Sought: the shear strain between [010] and [100] that brings the Fermi velocity of GeSn (Fmmm) to 8.847 ×10⁵ m/s, within 0.003 ×10⁵ m/s. Each run uses RPBE in GPAW. The structures used here had earlier been relaxed with PBE. Runs are restricted to 0, +0.75, +1.5 and +2.25 %, and the search is confined to these settings.

The search begins at 0 %, with a result of 8.856 ×10⁵ m/s. The search began at the limit of the available settings, and the result there was too high. With only one direction left open, the next run took +0.75 % and returned 8.848 ×10⁵ m/s. Since the result is within the tolerance, the search ends.